### Setting the pressure to reach a wanted band gap for KBr (CsCl type)

The task: find the pressure at which KBr (CsCl type) has a band gap of 4.677 eV, give or take 0.040 eV. Each trial is a PBEsol calculation run in SIESTA 5.4.2. Keep in mind that results can be obtained for 0, 2, 4 and 8 GPa only, so those are the settings we can check.

The first run, at 0 GPa, gives 4.088 eV. We began at one end of the range and got a value below the target. The search can only continue in one direction now. Trying 2 GPa gives 4.411 eV. Drawing a straight line through the last two points, we expect the target near 3.6 GPa. We run the closest setting, 4 GPa, and get 4.679 eV. That is within the tolerance of the target, so no further runs are needed.